The aim is to find, among 9 crystals that contain vanadium, one with a volume per atom of 19.5 Å³, within 0.3 Å³. Candidates are calculated one by one with PBE+U in VASP. Each candidate's mean atomic mass, known beforehand, is given below.

```
candidate   structure  mean atomic mass (u)
Cs2CaV4O12     P4/mmm                  36.9
V4AlInO8         C2/m                  33.8
Sr4V6WO16       I-43m                  40.6
BaVSi2O7         Cmcm                  32.4
V2Mn4O9         P-3c1                  31.0
K2Nb4V2O13       C2/m                  36.2
Li5V4FeO10       R-3m                  22.7
Li2V3BiO8        C2/c                  36.0
Rb2KVF6        I4/mmm                  37.5
```

Among crystals that contain vanadium, a higher mean atomic mass has mostly gone with a larger volume per atom in earlier results. The choice follows this trend. The search starts with Li2V3BiO8, which gives 12.7 Å³. Below the target. Sr4V6WO16 has a higher mean atomic mass, 40.6 u, and gives 19.6 Å³. This is the crystal that was looked for, so the search ends.